Which of the 10 crystals of space group Imm2 has a volume per atom of 25.978 Å³, within 0.600 Å³? To answer this, candidates were calculated one after another with PET-OMAD-S+D3(BJ) in UPET.

The candidates and their known mean atomic masses are listed in the table below.

```
candidate   mean atomic mass (u)
Ga2In3AsP4                  68.3
YScAlN3                     33.8
Zn3SeS2                     56.5
YScGaN3                     40.9
Cd3Te2S                    104.1
Cd3Se2S                     87.9
AlGa2As3                    65.2
In3As2P                     87.5
Cd3SeS2                     80.1
YScInN3                     48.5
```

For crystals of space group Imm2, previous calculations indicate that those with a higher mean atomic mass mostly also have a larger volume per atom, and the next candidate was chosen on this basis. The initial candidate was Cd3Te2S, whose volume per atom came out at 29.659 Å³. Since the value was too high, Cd3Se2S was calculated next, its mean atomic mass of 87.9 u being lower. The result was 26.120 Å³. This crystal thus satisfies the target of 25.978 Å³ and concludes the search.